Aim: find the pressure at which Se (R-3m) has a volume per atom of 23.799 Å³, within 0.200 Å³. Calculations with r2SCAN+D3(BJ) in VASP. Only the following settings are open for runs: 0, 2, 4 and 8 GPa.

Initial setting 4 GPa. Result: 23.302 Å³. So far the value is too low. The next run uses 0 GPa, chosen because pressure lowers the volume per atom. It gives 26.060 Å³. Target bracketed by 0 GPa and 4 GPa. Run at 2 GPa gives 24.415 Å³. 2 GPa and 4 GPa are adjacent settings. The target 23.799 Å³ lies between their results, but neither is within tolerance. Closest: 4 GPa, with 23.302 Å³. Linear interpolation between the two reaches the target at about 3.1 GPa.